The aim is to find the pressure at which the volume per atom of SrHfO3 (cubic perovskite) equals 13.543 Å³, within a tolerance of 0.030 Å³. The calculations use SevenNet-0+D3(BJ) in SevenNet. The set of settings at which calculations were possible is limited to 0, 3, 6 and 9 GPa.

The first calculation, at 9 GPa, gives 13.335 Å³. The search has so far produced a value that is too low. As pressure lowers the volume per atom, the next run is made at 6 GPa, which returns 13.535 Å³. This lies within the tolerance around the target of 13.543 Å³, and the search ends after two runs.